Among 13 crystals that contain lithium, I looked for one with a band gap of 6.5 eV, within 0.2 eV, calculating the band gap with AM05 in Quantum ESPRESSO 7.5 for one candidate at a time. For the structures themselves, I relied on an earlier relaxation with PBEsol.

For all candidates the mean atomic mass was already available, as follows:

```
candidate            mean atomic mass (u)
Na7LiO4 (C2/m)                      19.32
LiPb2BiO6 (R3)                      72.63
LiAu7O4 (C2/m)                     120.81
LiNO3 (R-3c)                        13.79
LiBe2BO3F2 (R32)                    13.53
Li8HfO6 (R-3)                       22.00
NaLiAs2Se4 (Cm)                     61.96
Li4Ag2BiSb (P4/mmm)                 71.78
Li2CuBr3 (P-3m1)                    52.86
Li2BiSbO6 (R3)                      44.06
Li2AgBi (Heusler)                   82.68
NaLi5Sb2 (P3m1)                     37.65
Li2NbBiO6 (R3)                      41.18
```

Earlier results for crystals that contain lithium show that those with a higher mean atomic mass mostly have a smaller band gap. I used this to guide the choice of candidates.

I began with Li2AgBi, whose band gap came out as 0.0 eV. Since this falls short of the target, I turned to a crystal with a lower mean atomic mass, namely LiBe2BO3F2 (13.53 u), and obtained 6.4 eV. This is the crystal I was looking for, so the search ends here.